At which biaxial strain in the (100) plane does the volume per atom of B2AsN (P-4m2) reach 9.409 Å³, within 0.020 Å³? This is answered by calculations with r2SCAN in GPAW. For this question, the available settings are -1, 0, +1 and +2 % only.

At 0 %, the starting point, the result is 9.561 Å³. So far the value is too high. It is known that stretching a crystal usually gives it more volume. The search therefore moves to -1 %, with the result 9.400 Å³. Since this value is within the tolerance, no further run is needed. In total, the search took two runs. By interpolation between the runs, the exact target of 9.409 Å³ would lie at about -0.94 %.